The search is for one of 12 crystals of the Cu3Au type with a density of 8.5 g/cm³, give or take 0.6 g/cm³. Each candidate is calculated in turn with MACE-MPA-0 in MACE.

Here is the known mean atomic mass for each candidate:

```
candidate  mean atomic mass (u)
NbW3                        161
TaCo3                        89
Mg3Cd                        46
YZr3                         91
AgIr3                       171
Rh3Mo                       101
PdRh3                       104
Mg3Al                        25
LaIn3                       121
TaRh3                       122
TaIr3                       189
CoCu3                        62
```

Past results for crystals of the Cu3Au type point the way, since a higher mean atomic mass in these crystals has mostly come with a higher density. First up is NbW3, and its density is 15.4 g/cm³. The value lies above the target. A crystal with a lower mean atomic mass should help, so PdRh3 (104 u) is next, giving 11.9 g/cm³. The linear estimate from the last two results is a mean atomic mass of about 49 u. That makes Mg3Cd, with 46 u, the nearest remaining match, and it gives 3.5 g/cm³. A straight line through the last two results puts the target at a mean atomic mass of about 81 u. Of the crystals left, TaCo3 comes closest, at 89 u, and it gives 12.2 g/cm³. The last two results, joined by a straight line, reach the target at a mean atomic mass of about 71 u. Among the remaining crystals, CoCu3 is nearest with 62 u, giving 8.8 g/cm³. The answer is CoCu3, at 8.8 g/cm³, found in five runs.